**The strain normal to the plane of Nb2W2Mo (Cm) as a function of biaxial strain in the (001) plane, with a search for a target value**

I look for the biaxial strain in the (001) plane at which the strain normal to the plane of Nb2W2Mo (Cm) comes to 2.1 %, within 0.3 %, using PET-OMat-S in UPET 0.3.1. My calculations cover -3, -1.5, +1.5 and +3 % and nothing else.

I start at +1.5 %, which gives -1.6 %. So far the result is too low, and a crystal that is stretched in a plane usually gets thinner across it. I therefore tried -3 % next and got 4.0 %. From a straight line through the last two points, the target should lie at about -1.5 %. The closest setting I can use is -1.5 %, and it gives 2.0 %. That is close enough to the target of 2.1 %, and the search ends here.